**Finding the pressure at which WS2 (P6_3/mmc) attains a chosen lattice parameter c**

I sought the pressure at which the lattice parameter c of WS2 (P6_3/mmc) reaches 11.7776 Å within 0.0300 Å, using PET-OMat-S+D3(BJ) calculations in UPET. Calculations can be carried out only at the following settings: 0, 2, 4 and 6 GPa.

The first run, at 0 GPa, gave 12.2899 Å. Given that pressure usually shortens the lattice parameters, and that the value so far was too high, the appropriate next setting was 2 GPa. At this setting I found 11.9910 Å.

From a linear estimate through the last two points, the target should lie at roughly 3.4 GPa. I chose 4 GPa as the nearest available setting, which gave 11.7855 Å. This is close enough to 11.7776 Å to fall within the tolerance, so no further runs were needed.